Among 9 crystals that contain lithium, we look for one whose Debye temperature comes to 295.22 K, with a tolerance of 10.00 K. We compute the Debye temperature candidate by candidate, using r2SCAN in GPAW 26.7.0.

Earlier calculations supply the mean nearest-neighbour distance for all candidates, and I list them here.

\begin{tabular}{lrr}
\hline
candidate & structure & mean nearest-neighbour distance (Å) \\
\hline
LiIr2Si & Heusler & 2.5064 \\
LiI & rock salt & 3.0166 \\
LiMgPtSn & F-43m & 2.7934 \\
LiGa & Fd-3m & 2.6878 \\
LiAl & Fd-3m & 2.7526 \\
Li2TlPb & Heusler & 3.0292 \\
LiCoIrSi & F-43m & 2.4389 \\
LiGaSi & half-Heusler & 2.5495 \\
LiBr & zinc blende & 2.5425 \\
\hline
\end{tabular}

Earlier results for crystals that contain lithium show that those with a larger mean nearest-neighbour distance mostly have a lower Debye temperature. I use this to guide the choice.

Our first calculation treats LiIr2Si and gives a Debye temperature of 444.18 K.

Because the result is too high, we move to a larger mean nearest-neighbour distance and choose LiGa (2.6878 Å). Its result is 389.97 K.

A straight line through the last two results places the target at a mean nearest-neighbour distance of about 3.0049 Å. Of the remaining candidates, LiI comes closest (3.0166 Å), and it gives 202.44 K.

From a linear estimate based on the last two results, we expect the target near a mean nearest-neighbour distance of 2.8539 Å. The nearest remaining candidate is LiMgPtSn, at 2.7934 Å, which yields 300.42 K.

This matches 295.22 K within the tolerance, so the search ends here after four runs.